**Si5GeSn2 (Cm): setting the uniaxial stress through the choice of strain along [100] under uniaxial stress**

The question is at which strain along [100] under uniaxial stress the uniaxial stress of Si5GeSn2 (Cm) reaches -0.985 GPa, within 0.200 GPa. I approached it with PBEsol calculations in GPAW 26.7.0. Runs are possible at -2, -1, +1 and +2 % and at no other settings.

At +2 %, the calculation gives 2.063 GPa.

At this point the result is too high. It is known that more stretching needs more tensile stress, so the search moves to -1 %. This gives -1.026 GPa.

With the result inside the tolerance, the search stops at this point.

Exactly -0.985 GPa would be expected at about -0.96 %, by interpolation between the runs.